Crystals that contain germanium: which one has the wanted minimum direct gap

This search covers 15 crystals that contain germanium. The goal is a minimum direct gap of 2.2 eV, within 0.2 eV. Each candidate is calculated in turn with HSE06 in VASP. Geometries were taken from a PBEsol relaxation done beforehand. Each candidate has a known mean atomic mass. These values are listed here.

| candidate | mean atomic mass (u) |
|---|---|
| Ge2SiN4 (P2_1/m) | 32.77 |
| SiGe (P6_3mc) | 50.36 |
| Mg2GeO4 (spinel) | 26.46 |
| Si5Ge3 (Pmm2) | 44.79 |
| Cs2GeI3Cl3 (R3m) | 91.72 |
| Si3GeSn2N8 (Pm) | 36.17 |
| TlAgGe2O6 (R-3) | 55.35 |
| ZnSi2GeO7 (C2) | 27.83 |
| Si14GeC (P-42m) | 29.86 |
| ZnCdGe4O10 (Amm2) | 39.27 |
| Si5Ge6Pb (C2) | 65.28 |
| SiGe2SnO8 (Cmmm) | 35.00 |
| InAgGe2O6 (R-3) | 46.39 |
| SiGe5 (Imm2) | 65.21 |
| Ge4SnTe3Se2 (Cm) | 95.00 |

Candidates are chosen with one trend in mind. In earlier results for crystals that contain germanium, those with a higher mean atomic mass mostly show a smaller minimum direct gap. The first candidate is ZnSi2GeO7. Its minimum direct gap comes out as 5.7 eV. This lies above the target. Next is Si5Ge6Pb, whose mean atomic mass is higher, at 65.28 u. Its result is 1.1 eV. The last two results, joined by a straight line, suggest a mean atomic mass of about 56.32 u. TlAgGe2O6 is nearest among those left, at 55.35 u. It gives 2.1 eV. This crystal meets the target. No further candidates were checked.